**Adjusting pressure to reach a target minimum optical phonon frequency for AlCoO3 (R-3)**

This section describes a search for the pressure at which the calculated minimum optical phonon frequency of AlCoO3 (R-3) equals 311 cm⁻¹ within 1 cm⁻¹. All runs used PBEsol as implemented in VASP. Runs are available at 0, 3, 6 and 9 GPa and at no other settings.

The first run, at 0 GPa, gives 308 cm⁻¹. An undershoot at the very first run, which used the outermost setting, leaves a single direction open. Moving one step in that direction, to 6 GPa, gives 315 cm⁻¹. The last two values, joined by a straight line, point to about 2.6 GPa. Since 3 GPa is the closest available setting, it was used next and gives 311 cm⁻¹. This lies within the tolerance, and the search ends here.

The table below lists all the calculations described above in the order in which they were carried out.

| pressure (GPa) | min. optical phonon at Γ (cm⁻¹) |
|---|---|
| 0 | 308 |
| 6 | 315 |
| 3 | 311 |